Which of 10 crystals of space group P-3m1 has a formation energy of -0.341 eV/atom, within 0.080 eV/atom? Calculations with MACE-MPA-0 in MACE 0.3.16 are run for one candidate at a time. The following table gives the known mean atomic mass of each candidate.

| candidate | mean atomic mass (u) |
|---|---|
| Nb3CS2 | 59.14 |
| HfW3Mo2N6 | 83.83 |
| In3Ir2 | 145.78 |
| NaAlGaAgO4 | 36.45 |
| BaNa2S2 | 49.49 |
| Mg2ZnO3 | 27.00 |
| Ba3CaNb2O9 | 52.12 |
| Cs2SiPbO4 | 70.64 |
| AlMoN2 | 37.74 |
| Ti3Nb3C4 | 47.04 |

Earlier work on crystals of space group P-3m1 links the mean atomic mass to the formation energy. Where the mean atomic mass is higher, the formation energy is mostly higher as well. This guides the selection.

For the first candidate, NaAlGaAgO4, the formation energy is -1.866 eV/atom. This result is too low. A crystal with a higher mean atomic mass is taken next. This is HfW3Mo2N6, with a mean atomic mass of 83.83 u, and it gives -0.430 eV/atom. Too low a value calls for a higher mean atomic mass. The candidate In3Ir2, with 145.78 u, is calculated next and gives -0.152 eV/atom. The search ends without a match. The results so far and the rule that guided the search put the mean atomic mass of the wanted crystal between 83.83 u and 145.78 u. None of the untried candidates falls in that range. The closest result was that of HfW3Mo2N6, at -0.430 eV/atom.